A target shear modulus among crystals with the half-Heusler structure

Calculations with PBEsol in the unnamed plane-wave code search 9 crystals with the half-Heusler structure for a shear modulus of 44.52 GPa, within 2.00 GPa. One candidate is calculated at a time. The formation energy of every candidate is known from earlier calculations. It is listed in the following table.

| candidate | formation energy (eV/atom) |
|---|---|
| CuAgSn | 0.038 |
| AlCuAg | 0.103 |
| ThPtSn | -1.061 |
| LiMgBi | -0.286 |
| ZnGaAu | -0.197 |
| TiPtGe | -0.898 |
| ThNiSn | -0.704 |
| HfRhBi | -0.656 |
| ThPdSn | -0.888 |

Earlier results for crystals with the half-Heusler structure suggest a rule. A higher formation energy mostly comes with a lower shear modulus. Candidates were chosen with this in mind.

The search begins with LiMgBi, which gives 16.65 GPa.

This is too low. A crystal with a lower formation energy is next. This is ThPdSn, with a formation energy of -0.888 eV/atom. It gives 44.50 GPa.

This is the crystal that was looked for. No further crystals were checked.